Here I look among 8 crystals that contain lanthanum for one with a density of 4.983 g/cm³ within 0.100 g/cm³, calculating each candidate in turn with PET-MAD-S 1.6 in UPET. Below is the mean atomic mass of every candidate, known before the search.

| candidate | structure | mean atomic mass (u) |
|---|---|---|
| KLaAl2Ge2 | Pmm2 | 63 |
| LaWAs3 | R-3c | 110 |
| LaNi2Ge2 | I4/mmm | 80 |
| Li2La2Si2Ge | Cmc2_1 | 60 |
| KLaTi2O6 | Fm-3m | 37 |
| La2CdSe4 | I-42d | 101 |
| LaGaPt2Ge | Pmm2 | 134 |
| LaCuSi | P6_3/mmc | 77 |

In earlier results for crystals that contain lanthanum, the density is mostly higher when the mean atomic mass is higher. This tells me which candidate to try.

The first candidate is LaWAs3. Its density is 7.989 g/cm³. The result is above the target. Next I try KLaAl2Ge2, whose mean atomic mass is lower (63 u), and obtain 4.161 g/cm³. I draw a straight line through the last two results. It meets the target at a mean atomic mass near 73 u, so I take LaCuSi, with 77 u, and get 5.942 g/cm³. Answer: no match found. Going by the results so far and the rule I followed, the mean atomic mass of the wanted crystal should lie between 63 u and 77 u. No untried candidate falls in this interval. The nearest value came from KLaAl2Ge2, with 4.161 g/cm³.